Reaching a chosen density in MgGa2O4 (spinel) by adjusting biaxial strain in the (001) plane

Calculations with PBE in CP2K 2026.2 are used to determine the biaxial strain in the (001) plane at which the density of MgGa2O4 (spinel) comes to 4.97 g/cm³, within a tolerance of 0.01 g/cm³. A run is possible at each of -3, -2, -1 and 0 %, and these are the only settings we can use.

At −2 %, the initial run gives a value of 5.01 g/cm³.

The result up to this point is too high. It is known that stretching a crystal usually lowers its density, so the setting has to be shifted accordingly, and with −1 % the calculation gives 4.97 g/cm³.

Since this is within the tolerance, no further runs are needed, and the search ends after two runs.